# Selecting from crystals of space group P3m1 that contain tin by density of states near the Fermi level

We search among 9 crystals of space group P3m1 that contain tin for one with a density of states near the Fermi level of 0.40 states/eV per atom within 0.01 states/eV per atom, computing one candidate after the other with SCAN in VASP 6.6.1. We take the crystal structures from an earlier relaxation with r2SCAN. For each candidate, the mean atomic mass is already known:

\begin{tabular}{lr}
\hline
candidate & mean atomic mass (u) \\
\hline
GeSn3C2 & 75 \\
Si5Sn3 & 62 \\
Ag2AuSn & 133 \\
Au3PdSn & 163 \\
Ge2Sn5C3 & 77 \\
Si4SnC & 41 \\
Pd3Pt2Ge2Sn3 & 121 \\
Si4GeSnC4 & 35 \\
InCuAu2Sn & 138 \\
\hline
\end{tabular}

Among crystals of space group P3m1 that contain tin, a higher mean atomic mass mostly goes with a higher density of states near the Fermi level, according to earlier results. This guides our choice of candidates.

First we compute InCuAu2Sn and find a density of states near the Fermi level of 0.30 states/eV per atom.

We need a higher mean atomic mass and take Au3PdSn, with 163 u. It returns 0.40 states/eV per atom.

The result satisfies the target 0.40 states/eV per atom, so the search ends here. It takes two runs.